The aim is to find, by calculation with EAM in LAMMPS, the strain along [001] under uniaxial stress for which the volume per atom of TiAl (P4/mmm) equals 16.701 Å³ within 0.004 Å³. Calculations are available at -1, -0.5, 0, +0.5 and +1 % and at no other settings.

Starting at 0 % gives a value of 16.729 Å³. With the current result too high, the next step follows from the fact that stretching a crystal usually gives it more volume. That step is −0.5 %, and its value is 16.708 Å³.

Since the value moved towards the target without getting there, −1 %, further in the same direction, is tried next and gives 16.688 Å³. For the target of 16.701 Å³, the search ends without a match. The adjacent settings −1 % and −0.5 % fall on either side of it, neither within the tolerance. Closest is −0.5 %, at 16.708 Å³, and a straight line between the two results meets the target near −0.67 %.